Looking through crystals that contain arsenic for a given longitudinal speed of sound

Let's find which of 10 crystals that contain arsenic reaches a longitudinal speed of sound of 5.377 km/s, within 0.090 km/s. The longitudinal speed of sound of each candidate comes from PW91 in SIESTA 5.4.2, one at a time. We can start from what earlier calculations tell us, namely the mean nearest-neighbour distance of each candidate:

```
candidate	structure	mean nearest-neighbour distance (Å)
AlIn3BiAs3	Amm2	2.670
Ca3GeAs	Pm-3m	2.970
MgCdAsCl	P-6m2	2.683
Al3As2N	I-4m2	2.246
AlIn2SbAs2	I-4m2	2.642
KMgAs	P4/nmm	2.999
MgSiAs2	I-42d	2.464
Li3As	Fm-3m	2.669
InAs	zinc blende	2.685
Al4As3P	Cm	2.444
```

We can lean on what is known for crystals that contain arsenic. There, those with a larger mean nearest-neighbour distance have mostly shown a lower longitudinal speed of sound, and this guides the choice. The first candidate is Al4As3P, which gives 6.249 km/s. Too high. We go to a larger mean nearest-neighbour distance and take AlIn2SbAs2, whose mean nearest-neighbour distance is 2.642 Å. That gives 4.120 km/s. A straight line through the last two results puts the target at a mean nearest-neighbour distance of about 2.525 Å. Of the crystals left, MgSiAs2 comes nearest with 2.464 Å, and it gives 5.316 km/s. Since the result is within the tolerance of the target value, this is the crystal we wanted.